### Which of the films with (10-10) faces has the wanted ionisation energy

We look for an ionisation energy of 7.4 eV, within 0.2 eV, among 11 films with (10-10) faces. Each candidate gets its own PBE calculation in SIESTA 5.4.2. Below are the candidates with their mean nearest-neighbour distance, taken from earlier calculations.

\begin{tabular}{lrrr}
\hline
candidate & crystal structure & film & mean nearest-neighbour distance (Å) \\
\hline
GaN(10-10) & wurtzite & 11.2 Å & 1.9207 \\
HfSiO4(10-10) & P6\_3mc & 5.1 Å & 1.7095 \\
InP(10-10) & wurtzite & 10.9 Å & 2.5562 \\
NaS(10-10) & P-62m & 11.0 Å & 2.4885 \\
ZnO(10-10) & wurtzite & 11.4 Å & 1.9468 \\
PbSnS2(10-10) & R-3m & 3.6 Å & 2.6418 \\
CdS(10-10) & wurtzite & 7.2 Å & 2.4966 \\
BeO(10-10) & wurtzite & 11.7 Å & 1.6112 \\
HfC(10-10) & P6\_3mc & 9.8 Å & 2.1513 \\
AlN(10-10) & wurtzite & 8.1 Å & 1.8381 \\
AlP(10-10) & wurtzite & 13.5 Å & 2.3594 \\
\hline
\end{tabular}

The choice is guided by earlier results. For films with (10-10) faces, a larger mean nearest-neighbour distance mostly means a lower ionisation energy.

1. We start with ZnO(10-10), which gives 5.7 eV.
2. This is too low. The next candidate should have a smaller mean nearest-neighbour distance. BeO(10-10), at 1.6112 Å, gives 7.5 eV.

This is within the tolerance. The search is complete.